For Mg2TiGeO6 (R3), the biaxial strain in the (0001) plane is sought at which the volume per atom amounts to 10.238 Å³, with a tolerance of 0.020 Å³. Calculations with MACE-MPA-0 in MACE serve to find it. The settings open to calculation are restricted to -1.6, -0.8, 0, +0.8 and +1.6 %.

The first run, at +1.6 %, gives 10.592 Å³.

Because the current result is too high and stretching a crystal usually gives it more volume, the search proceeds to 0 %. The value found there is 10.357 Å³.

A straight line drawn through the last two points meets the target at about -0.81 %. The next run is carried out at the nearest available setting, -0.8 %, with the result 10.243 Å³.

The deviation from the target of 10.238 Å³ is within the tolerance, so the search stops here, after three runs in all.